**Finding the pressure that gives La4NiPdO8 (C2/m) a set lattice parameter b**

Task: find the pressure at which the lattice parameter b of La4NiPdO8 (C2/m) reaches 3.920 Å within 0.001 Å, using PET-OMat-S calculations in UPET 0.3.1. Runs can be made at 0, 1.5, 3 and 4.5 GPa only.

A first run at 0 GPa yields 3.935 Å. Pressure usually shortens the lattice parameters. With the value too high, the search moves to 3 GPa, which gives 3.920 Å. This matches 3.920 Å within the tolerance. The search ends after two runs.